### Matching a target density within a set of crystals that contain tellurium

Our question is which of 13 crystals that contain tellurium has a density of 4.93 g/cm³, allowing a tolerance of 0.30 g/cm³. We calculate the density with PBE in the unnamed plane-wave code, one candidate after another.

The following table lists the candidates together with their mean atomic mass, which is already known.

| candidate | structure | mean atomic mass (u) |
|---|---|---|
| WTe | P4/mmm | 155.7 |
| ZnTe3O | P6/mmm | 92.8 |
| TeO4 | P4mm | 38.3 |
| Ti4Bi2Te | P6/mmm | 105.3 |
| TiCdTe3 | cubic perovskite | 108.6 |
| WTe | wurtzite | 155.7 |
| Bi4Te3 | P-6m2 | 174.1 |
| ScGaTe3 | R-3m | 99.5 |
| Sc3Te | Fm-3m | 65.6 |
| Si3Bi2Te3 | P-3m1 | 110.6 |
| Si2Bi2Te | I4/mmm | 120.3 |
| Ti2PtTe3 | R3m | 112.3 |
| Sc2GeTe2 | P-6m2 | 83.5 |

We can let earlier results guide the search. Among crystals that contain tellurium, those with a higher mean atomic mass have mostly also shown a higher density.

A first calculation for Bi4Te3 gives 8.77 g/cm³. To bring the value down toward the target, we pick a crystal with a lower mean atomic mass, namely Si2Bi2Te with 120.3 u. It yields 6.67 g/cm³. A linear estimate from the last two results gives a mean atomic mass of about 75.7 u. The closest remaining candidate is Sc2GeTe2, at 83.5 u. The result is 3.67 g/cm³. Estimate by straight line: mean atomic mass ≈ 99.0 u. Next ScGaTe3 (99.5 u): 4.82 g/cm³. So this is the crystal we were looking for, with a result close enough to 4.93 g/cm³. The search took four runs.